We run VASP 6.6.1 with optB86b-vdW at several values of the strain along [11-20] under uniaxial stress until the volume per atom of Bi2Te2Se (R-3m) lies within 0.020 Å³ of 32.820 Å³. The setup permits runs at 0, +1.5, +3 and +4.5 %. No intermediate or further settings enter the calculation.

We begin with a run at +3 %. It gives 32.890 Å³. So far the value is too high. We know that stretching a crystal usually gives it more volume. The next run therefore uses 0 % and returns 32.627 Å³.

The last two runs define a line that meets the target at roughly +2.2 %. We take the nearest setting, +1.5 %, and get 32.778 Å³. Neither +1.5 % nor +3 % gives a result within the tolerance, although the target of 32.820 Å³ lies between them and no setting exists in between. The closer of the two is +1.5 % with 32.778 Å³. Drawing a straight line between both results, we estimate +2.1 %.

The following table records each run in the sequence in which it takes place.

```
strain (%)  volume per atom (Å³)
3                         32.890
0                         32.627
1.5                       32.778
```